We want the Poisson's ratio of CsF (rock salt) to come to 0.31, within 0.01, and ask which share of Cs replaced by K achieves this. The answer comes from PET-OMAD-S calculations in UPET 0.3.1. The choice is restricted to 0, 25, 75 and 100 %, since these are the only settings at which a run can be made.

Starting at 100 %, we find 0.26.

An extreme setting was used first, and it produced a value below what we want. The search can only go one way from there. The next run, with 25 %, gives 0.29.

The result has moved towards the target without reaching it, so we go further, to 0 %, and find 0.31.

This result lies within the tolerance, which completes the search.